Goal: a density of 3.109 g/cm³ (within 0.005 g/cm³) for RbCl (CsCl type), to be reached by adjusting the biaxial strain in the (111) plane. All runs used PBE in VASP 6.6.1. The runs were limited to 0, +1, +2 and +3 %. No other settings were possible.

The series began at 0 %, with a result of 3.137 g/cm³.

Since the value was too high and stretching a crystal usually lowers its density, the setting was moved to +2 %. That run gave 3.073 g/cm³.

From a straight line through the last two points, the target lay at about +0.9 %. At +1 %, the nearest available setting, the result was 3.107 g/cm³.

The result lay within the tolerance, so the search stopped there.

The full list of runs, in order of execution, is given below.

| strain (%) | density (g/cm³) |
|---|---|
| 0 | 3.137 |
| 2 | 3.073 |
| 1 | 3.107 |